Search over share of Al replaced by In for the transverse speed of sound of AlP (zinc blende)

Calculations with PBEsol in VASP were used to find the share of Al replaced by In at which the transverse speed of sound of AlP (zinc blende) came to 2.860 km/s, to within 0.090 km/s. Runs were available for 0, 25, 50, 75 and 100 %, and only for these.

At 0 %, the starting point, the result was 4.416 km/s.

The value from the first run was too high. That run had used an extreme setting, so all remaining settings lay on one side of it, and 50 % came next, giving 3.204 km/s.

Taking a straight line through the previous two runs, the target lay at about 64 %. 75 % was the nearest setting available and gave 2.865 km/s.

This lay close enough to 2.860 km/s, and the search was ended after three runs.